Finding which of the 11 crystals of space group P3m1 that contain nitrogen has a band gap of 5.213 eV, within 0.200 eV, meant calculating the candidates one after the other, which I did with LAK in VASP. From earlier calculations, the volume per atom of each candidate is already known, as the table below shows.

```
candidate  volume per atom (Å³)
ScInBN3                   10.08
Al2BN3                     9.07
Al5BN6                     9.78
AlBSbN                    14.89
Al3AsN2                   14.00
TaNbN2                    13.40
Al3SbN2                   16.57
GaAl3N4                   10.80
Al3PN2                    13.43
In3BN4                    13.82
InB2PN2                   11.44
```

The choice was guided by earlier results for crystals of space group P3m1 that contain nitrogen, where those with a larger volume per atom mostly have a smaller band gap. My first choice was Al3PN2, and its band gap turned out to be 0.000 eV. This was too low, which called for a smaller volume per atom. I chose Al2BN3 at 9.07 Å³, and the result was 5.248 eV. That matches 5.213 eV, so this crystal is the one the search was after.